**A target density of states near the Fermi level among crystals that contain palladium**

The search covers 11 crystals that contain palladium. For each candidate, VASP calculates the density of states near the Fermi level with PBE. The target is 0.307 states/eV per atom, with a tolerance of 0.040 states/eV per atom. Earlier calculations provide the starting data. The table lists the volume per atom for each candidate.

| candidate | volume per atom (Å³) |
|---|---|
| FePd (WC type) | 13.90 |
| TiPdGe (P4/nmm) | 16.25 |
| Cd3HgPd3Sn (Pm) | 19.14 |
| MnFe4Pd3Pt2 (Pm) | 14.12 |
| InCu3PdBi (P-6m2) | 17.63 |
| Pd2Te2SeS (Pm) | 21.89 |
| TiPdSi2 (Pmc2_1) | 14.91 |
| CoNi2Pd (C2/m) | 12.14 |
| Zn2Ni3Pd3N2 (P4mm) | 12.48 |
| Pd2Pt (I4/mmm) | 15.37 |
| Ni2PdPt (P4mm) | 13.29 |

In earlier results for crystals that contain palladium, the volume per atom and the density of states near the Fermi level mostly move in opposite directions. Candidates with a larger volume per atom are therefore expected to have a lower density of states near the Fermi level. This guides the choice.

TiPdGe is calculated first. It gives 0.839 states/eV per atom. The value exceeds the target. A crystal with a larger volume per atom is chosen next: Cd3HgPd3Sn, at 19.14 Å³. It gives 0.331 states/eV per atom. This is the crystal the search was looking for. It was found after two runs.